Finding the biaxial strain in the (001) plane at which Ni2PdIrSi2Ge2 (Pm) reaches a wanted mean nearest-neighbour distance

We look for the biaxial strain in the (001) plane at which Ni2PdIrSi2Ge2 (Pm) has a mean nearest-neighbour distance of 2.381 Å (to within 0.001 Å), using PET-OMat-S in UPET. Runs can be performed at -1.5, -0.75, 0, +0.75 and +1.5 %, but not at any intermediate setting.

A first run at 0 % gives 2.378 Å.

So far the value is too low. We know that stretching a crystal usually moves its atoms apart, so the search continues with +0.75 % and obtains 2.381 Å. The run at +0.75 % gives 2.381 Å and meets the target, so the search ends after two runs.